## Searching crystals of space group P6_222 for a target band gap

Using r2SCAN in VASP, we calculate the band gap of 12 crystals of space group P6_222 one by one until we find a value within 0.3 eV of 1.3 eV.

The candidates and their known mean atomic mass are listed below.

```
candidate  mean atomic mass (u)
NbGe2                      79.4
GeSe2                      76.9
CdF2                       50.1
TiO2                       26.6
TaSi2                      79.0
SiSe2                      62.0
Mg2Ni                      35.8
Mg2Cu                      37.4
CO2                        14.7
SiO2                       20.0
WPb2                      199.4
SiS2                       30.7
```

We rely on a trend seen earlier for crystals of space group P6_222: where the mean atomic mass is higher, the band gap is mostly smaller. This helps decide which candidate comes next. Starting with SiS2, we obtain 2.4 eV. To bring the value down toward the target, we try a higher mean atomic mass. CdF2, at 50.1 u, gives 4.4 eV. With CdF2, the value moved further from the target, which the rule of thumb did not predict. Mean atomic mass alone is not enough, so we keep searching. To bring the value down toward the target, we try a higher mean atomic mass. NbGe2, at 79.4 u, gives 0.0 eV. According to a straight line through the two most recent results, the target corresponds to a mean atomic mass of about 70.7 u. The candidate closest to this value is GeSe2, with 76.9 u, and it produces 0.4 eV. To bring the value up toward the target, we try a lower mean atomic mass. SiSe2, at 62.0 u, gives 1.3 eV. That result is within the tolerance, so this crystal is the one sought.